The bulk modulus of crystals of space group P6_3/mcm that contain silicon and the search for a target value

Among 8 crystals of space group P6_3/mcm that contain silicon, one with a bulk modulus of 199.1 GPa (tolerance 3.0 GPa) is sought. Each candidate is calculated in turn with MACE-MPA-0 in MACE.

Formation energy for each candidate, from earlier calculations:

```
candidate	formation energy (eV/atom)
Zr3Ta2Si3	-0.78
Hf3W2Si3	-0.61
Zr3Mo2Si3	-0.73
Ti3W2Si3	-0.59
Y2Si3O9	-3.26
Nb3W2Si3	-0.43
In2Si3O9	-2.45
Lu2Si3O9	-3.27
```

Guide: for crystals of space group P6_3/mcm that contain silicon, earlier results show a higher bulk modulus mostly where the formation energy is higher. The first run, for Y2Si3O9, gives 123.3 GPa. Too low, hence Zr3Mo2Si3, with formation energy -0.73 eV/atom, which is higher. It gives 173.4 GPa. The result is too low. Nb3W2Si3, with the higher formation energy of -0.43 eV/atom, follows and gives 230.1 GPa. A straight line through the last two results puts the target at a formation energy of about -0.59 eV/atom. Nearest among those left is Ti3W2Si3 (-0.59 eV/atom), which gives 200.1 GPa. This crystal is therefore the answer, found after four runs.